The question was at which pressure the lattice parameter c of RhRu (C2) reaches 5.0138 Å, within 0.0040 Å. I answered it with PET-OMAD-S calculations in UPET 0.3.1. Runs are possible at 0, 4, 8, 12 and 16 GPa and at no setting in between.

The first run, at 0 GPa, gave 5.0509 Å.

With the current value too high, and given that pressure usually shortens the lattice parameters, the sensible next step was 8 GPa. It produced 5.0130 Å. Since that falls inside the tolerance, no further runs were needed. In total it took two runs.